**Searching films with (11-20) faces for a target electron affinity**

This section identifies which of 12 films with (11-20) faces has an electron affinity of 3.753 eV, within 0.090 eV. We calculated candidates one by one with PBEsol in VASP 6.6.1.

The table below lists the band gap of each candidate from earlier calculations.

<table>
<tr><th>candidate</th><th>crystal structure</th><th>film</th><th>band gap (eV)</th></tr>
<tr><td>Sn3Te2Se(11-20)</td><td>P-3m1</td><td>4.4 Å</td><td>0.96</td></tr>
<tr><td>ScAlIn2N4(11-20)</td><td>–</td><td>7 Å, Al at the surface</td><td>1.40</td></tr>
<tr><td>GaAs(11-20)</td><td>wurtzite</td><td>4.0 Å</td><td>1.71</td></tr>
<tr><td>Al4Ga2Bi3Sb3(11-20)</td><td>–</td><td>9 Å, Bi at the surface</td><td>0.45</td></tr>
<tr><td>AlInCu2O4(11-20)</td><td>R-3m</td><td>6.1 Å</td><td>0.35</td></tr>
<tr><td>BaSrPI(11-20)</td><td>R3m</td><td>4.6 Å</td><td>1.40</td></tr>
<tr><td>SrCd2Sb2(11-20)</td><td>–</td><td>9 Å, Sb at the surface</td><td>0.67</td></tr>
<tr><td>ZnS(11-20)</td><td>R3m</td><td>7.6 Å</td><td>2.63</td></tr>
<tr><td>KInS2(11-20)</td><td>R-3m</td><td>3.9 Å</td><td>2.70</td></tr>
<tr><td>La2MgHfO6(11-20)</td><td>–</td><td>11 Å, O at the surface</td><td>3.84</td></tr>
<tr><td>HfCdO3(11-20)</td><td>R3c</td><td>5.5 Å</td><td>2.07</td></tr>
<tr><td>BeGeAs2(11-20)</td><td>P3m1</td><td>9.5 Å</td><td>0.45</td></tr>
</table>

The choice of candidates followed a trend from earlier results for films with (11-20) faces. In these, the electron affinity mostly falls as the band gap rises.

1. The first candidate is La2MgHfO6(11-20). Its electron affinity is 2.034 eV.
2. To raise the result, we chose GaAs(11-20), whose band gap is smaller (1.71 eV). This gives 3.795 eV.

The result is within the tolerance, so the search ends with this crystal after two runs.